Which of 12 films with (111) faces has a net spin moment per atom of 0.68 μB, within 0.07 μB? We answer this by calculating candidates one by one with PBEsol in FLEUR. All structures were first relaxed with PBE and then used as they were.

Earlier calculations give the density of states near the Fermi level for every candidate, as listed in the following table.

```
candidate     crystal structure                     film  DOS within 0.2 eV of the Fermi level (states/eV per atom)
MnZn3(111)           Cu3Au type                    6.6 Å                                                       0.57
FeNi2(111)                    –  12 Å, Fe at the surface                                                       1.47
Ni2Pd(111)                    –  12 Å, Pd at the surface                                                       1.52
Ni3Pt(111)           Cu3Au type                    8.4 Å                                                       1.72
Co3Cu2(111)                   –  10 Å, Cu at the surface                                                       0.85
FeNi3(111)           Cu3Au type                    4.1 Å                                                       1.24
Fe3Ni(111)           Cu3Au type                    4.1 Å                                                       1.18
Ni6PtGe(111)                  –   8 Å, Ge at the surface                                                       1.58
PtRh(111)                     –   9 Å, Rh at the surface                                                       2.08
Co3Ru2(111)                   –  10 Å, Ru at the surface                                                       1.40
Fe3Pt(111)                    –   9 Å, Fe at the surface                                                       1.22
Ni(111)                     fcc                    4.1 Å                                                       2.00
```

Since earlier results for films with (111) faces show that a higher density of states near the Fermi level mostly goes with a smaller net spin moment per atom, this trend serves as a guide in the search.

Starting with Fe3Ni(111), we obtain 2.24 μB. The value lies above the target, so the next candidate should have a higher density of states near the Fermi level. We choose PtRh(111) (2.08 states/eV per atom) and obtain 0.43 μB. A linear estimate from the last two results suggests a density of states near the Fermi level near 1.96 states/eV per atom. The closest remaining candidate is Ni(111), at 2.00 states/eV per atom, which yields 0.66 μB. The result agrees with 0.68 μB within the tolerance, so this is the crystal that was sought.